Here 15 nitrogen-doped crystals that contain oxygen are screened for a substitution energy of 4.871 eV, with a tolerance of 0.100 eV, by calculating one candidate after the other with LDA in VASP. Here are the values of distance to the site's neighbours for the candidates, all from earlier calculations:

```json
[
  {"candidate": "FeH2SO5", "crystal structure": "C2/c", "defect": "N-doped, cell of 36 atoms", "mean distance to neighbours (Å)": 1.037},
  {"candidate": "Ba2SrSn3O9", "crystal structure": "P-3m1", "defect": "N-doped, cell of 30 atoms", "mean distance to neighbours (Å)": 2.065},
  {"candidate": "ZrHfTi2O8", "crystal structure": "Cmm2", "defect": "N-doped, cell of 24 atoms", "mean distance to neighbours (Å)": 2.044},
  {"candidate": "MgSiO3", "crystal structure": "C2/m", "defect": "N-doped, cell of 30 atoms", "mean distance to neighbours (Å)": 1.687},
  {"candidate": "CaHf2O5", "crystal structure": "Cmcm", "defect": "N-doped, cell of 32 atoms", "mean distance to neighbours (Å)": 2.241},
  {"candidate": "Rb3TaO8", "crystal structure": "I-42m", "defect": "N-doped, cell of 24 atoms", "mean distance to neighbours (Å)": 1.368},
  {"candidate": "Mg7ZnO8", "crystal structure": "Cmmm", "defect": "N-doped, cell of 32 atoms", "mean distance to neighbours (Å)": 2.075},
  {"candidate": "VO2", "crystal structure": "P4_2/mnm", "defect": "N-doped, cell of 24 atoms", "mean distance to neighbours (Å)": 1.839},
  {"candidate": "MgZn4CdO6", "crystal structure": "P3m1", "defect": "N-doped, cell of 36 atoms", "mean distance to neighbours (Å)": 1.937},
  {"candidate": "SrCaO2", "crystal structure": "R-3m", "defect": "N-doped, cell of 28 atoms", "mean distance to neighbours (Å)": 2.492},
  {"candidate": "TaNbO5", "crystal structure": "Pm", "defect": "N-doped, cell of 28 atoms", "mean distance to neighbours (Å)": 1.974},
  {"candidate": "Cu2O", "crystal structure": "Pn-3m", "defect": "N-doped, cell of 24 atoms", "mean distance to neighbours (Å)": 1.775},
  {"candidate": "Na2SiO3", "crystal structure": "Cmc2_1", "defect": "N-doped, cell of 36 atoms", "mean distance to neighbours (Å)": 1.709},
  {"candidate": "La3YO6", "crystal structure": "P3m1", "defect": "N-doped, cell of 30 atoms", "mean distance to neighbours (Å)": 2.690},
  {"candidate": "Zr3HfO8", "crystal structure": "Pmm2", "defect": "N-doped, cell of 24 atoms", "mean distance to neighbours (Å)": 2.422}
]
```

Among nitrogen-doped crystals that contain oxygen, earlier results indicate that a larger distance to the site's neighbours usually goes with a higher substitution energy. That trend is used to guide the search. The first candidate is N-doped ZrHfTi2O8, and its substitution energy comes out at 5.623 eV. Being too high, this calls for a candidate with a distance to the site's neighbours that is smaller. N-doped VO2, at 1.839 Å, gives 3.210 eV. A linear estimate from the last two results points to a distance to the site's neighbours of roughly 1.980 Å. The nearest remaining crystal is N-doped TaNbO5 (1.974 Å), and its result is 5.488 eV. Drawing a straight line through the two most recent results suggests a distance to the site's neighbours near 1.937 Å, so the next candidate is N-doped MgZn4CdO6, with 1.937 Å, which yields 4.872 eV. This is the crystal we were looking for, so the search stops here.